Here the task is to find, among 15 crystals of space group P3m1, a crystal whose elastic constant C11 is 147.7 GPa, with a tolerance of 8.0 GPa. Each candidate is calculated separately with PET-MAD-S 1.6+D3(BJ), running UPET 0.3.1. Earlier calculations give me the volume per atom for each candidate, as follows.

| candidate | volume per atom (Å³) |
|---|---|
| InBPN | 13.700 |
| MgZnAsI | 28.456 |
| TiSn3Se4S4 | 23.487 |
| SiPbC2 | 14.075 |
| GaInS2 | 23.750 |
| ZnCdAsI | 28.841 |
| AlGaInN3 | 12.271 |
| SiSeS | 19.600 |
| Ge4SeS7 | 20.006 |
| Zn4Hg4Te5S3 | 27.804 |
| Al2BAsP2 | 18.116 |
| Cd2TeS | 29.475 |
| Cd2BrCl3 | 25.645 |
| HfPI | 27.048 |
| HfSn4Se2S8 | 23.453 |

I rely on a pattern seen earlier for crystals of space group P3m1: those with a larger volume per atom mostly show a lower elastic constant C11. For Zn4Hg4Te5S3, the first candidate, I find 70.1 GPa. Too low, then. I move to HfSn4Se2S8, whose volume per atom is smaller at 23.453 Å³, and get 126.6 GPa. The result is too low. The next candidate should have a smaller volume per atom, so I take Ge4SeS7, with 20.006 Å³, and obtain 143.9 GPa. This is close enough to the target of 147.7 GPa, so I stop here with this crystal after three runs.